# Picking out one of the crystals that contain oxygen by its refractive index

The aim is to find, among 14 crystals that contain oxygen, a crystal whose refractive index is 2.13 to within 0.04. Each candidate is calculated in turn with LDA using VASP 6.6.1.

Here are the values of band gap for the candidates, all from earlier calculations:

\begin{tabular}{lrr}
\hline
candidate & structure & band gap (eV) \\
\hline
HfO2 & I4\_1/amd & 4.34 \\
YScO3 & P3m1 & 3.63 \\
BaCaTi2O6 & I-42m & 1.96 \\
TiO2 & Fd-3m & 3.30 \\
ZrTiPb2O6 & I4mm & 2.08 \\
TiO2 & Pbcn & 2.62 \\
Mg3ZnO4 & P4/mmm & 2.80 \\
Ba2ScGaO4F2 & I4/mmm & 3.53 \\
MgO & P6\_3/mmc & 3.48 \\
TiO2 & I4\_1/amd & 2.04 \\
ZrTi3O8 & P2/m & 1.95 \\
Sc2ZnO4 & spinel & 2.97 \\
ZrGeO4 & Cmmm & 1.38 \\
SrCaHf2O6 & Imm2 & 4.05 \\
\hline
\end{tabular}

Since earlier results for crystals that contain oxygen show that a larger band gap mostly comes with a lower refractive index, that relation is used to decide which candidate to try.

Ba2ScGaO4F2 was calculated first and gives a refractive index of 2.03. That is too low, so the next candidate should have a band gap that is smaller: TiO2 (Fd-3m), with 3.30 eV. It gives 1.80. This is a step away from the target for TiO2 (Fd-3m), which the rule of thumb did not predict, so the band gap is not the whole story. The search continues with the remaining candidates. Being too low, this calls for a candidate with a band gap that is smaller. TiO2 (Pbcn), at 2.62 eV, gives 2.75. From a straight line through the last two points, the target should lie at a band gap of around 3.06 eV. Sc2ZnO4, at 2.97 eV, is the closest of those left and gives 2.14. That matches the target of 2.13, and the search ends after four runs.